## Choosing the biaxial strain in the (001) plane for a target mean nearest-neighbour distance in Si (diamond)

This section looks for the biaxial strain in the (001) plane that brings the mean nearest-neighbour distance of Si (diamond) to 2.3404 Å within 0.0008 Å. Each run is a Tersoff calculation in LAMMPS. You can pick from -2.4, -1.6, -0.8 and 0 %, and no other settings are possible for the runs.

The first run, at -0.8 %, gives 2.3463 Å. We know that stretching a crystal usually moves its atoms apart. With the current value too high, that points towards -1.6 %, and the run there gives 2.3407 Å. This is within the tolerance of the target, so the search stops here.